Target mean nearest-neighbour distance of CoB (Cmcm) and the corresponding strain along [100] under uniaxial stress

Calculations with LDA in VASP 6.6.1 were used to find the strain along [100] under uniaxial stress at which CoB (Cmcm) attains a mean nearest-neighbour distance of 1.9409 Å, within 0.0010 Å. The settings available for the runs are limited to -1.2, 0, +1.2 and +2.4 %.

A first run was made at 0 % and gave 1.9334 Å.
As the value was too low and the direction of change was not yet known, a second run was made at -1.2 %. It gave 1.9405 Å.
The value agrees with the target of 1.9409 Å within the tolerance, and the search was therefore stopped after two runs.